The 9 crystals of space group P6/mmm are searched for a density of 11.111 g/cm³, within 0.200 g/cm³, by calculating one candidate at a time with SevenNet-l3i5 in SevenNet. The candidates, with their known mean atomic mass:

| candidate | mean atomic mass (u) |
|---|---|
| MoO3 | 35.99 |
| ErPt5 | 190.44 |
| LaRu3Pb2 | 142.75 |
| LaZn3Si2 | 65.20 |
| MgCo6Si6 | 42.03 |
| LaPd5 | 111.83 |
| FeGe | 64.24 |
| YMn6Sn6 | 86.98 |
| TiCo6Ge6 | 64.40 |

For crystals of space group P6/mmm, earlier results link a higher mean atomic mass mostly to a higher density. The search uses this to choose candidates.

Starting with MgCo6Si6 gives 5.828 g/cm³. This is too low, so a crystal with a higher mean atomic mass comes next: LaPd5, with 111.83 u. It gives 9.809 g/cm³. By a straight line through the last two results, the target lies at a mean atomic mass of about 134.66 u. LaRu3Pb2 (142.75 u) is nearest and yields 11.019 g/cm³. This crystal meets the target 11.111 g/cm³ within the tolerance and ends the search after three runs.